This search looks for the strain along [001] under uniaxial stress at which Mg3Cu5 (C222) reaches a density of 5.807 g/cm³, within 0.004 g/cm³. I ran the calculations with PBEsol in VASP 6.6.1. I can only run calculations at the following settings: -2, -1, 0, +1 and +2 %.

At 0 %, the first result was 5.843 g/cm³. The last value was too high. Because stretching a crystal usually lowers its density, I chose +1 % for the next run, and it gave 5.825 g/cm³. A straight line through the last two runs reaches the target at about +2.0 %. The nearest available setting is +2 %, which gave 5.808 g/cm³. The result lies within the tolerance of the target, so no further runs are needed.